### Finding the pressure that gives GeBi2Te2S2 (I-4m2) a wanted volume per atom

The task: find the pressure at which GeBi2Te2S2 (I-4m2) has a volume per atom of 28.3 Å³, to within 0.2 Å³. Each run is an r2SCAN+rVV10 calculation in the unnamed code. The choice is limited to 0, 2, 4, 6 and 8 GPa, the only settings at which runs can be made.

At 0 GPa, the first result is 29.4 Å³.
The current value is too high. Since pressure lowers the volume per atom, we choose 4 GPa, and the result is 27.5 Å³.
A linear estimate from the last two runs points to about 2.3 GPa, so we run at 2 GPa, the closest setting, and get 28.4 Å³.
This meets the target within the tolerance, and the search ends.